At which strain along [010] under uniaxial stress does the volume per atom of Ga3Sb2As (Imm2) reach 26.586 Å³, within 0.010 Å³? PBEsol calculations in GPAW answer this. The available settings are -0.5, 0, +0.5 and +1 %, and no others.

The first run, at 0 %, gives 26.655 Å³.
The current result is too high. Because stretching a crystal usually gives it more volume, the step goes to -0.5 %. It gives 26.583 Å³.
The result is close enough to 26.586 Å³, and the search ends here.